At what biaxial strain in the (100) plane does the mean nearest-neighbour distance of Si7Ge8Sn (Pm) reach 2.414 Å, to within 0.002 Å? Calculations with PBEsol in VASP 6.6.1 answer the question. Any answer has to come from a short list, since runs are available at -2, -1, 0, +1 and +2 % and nowhere in between.

The first run, at 0 %, gives 2.404 Å.

So far the value is too low. Since stretching a crystal usually moves its atoms apart, the next setting to try is +1 %, which gives 2.414 Å.

That lies within the tolerance, and no further runs are needed.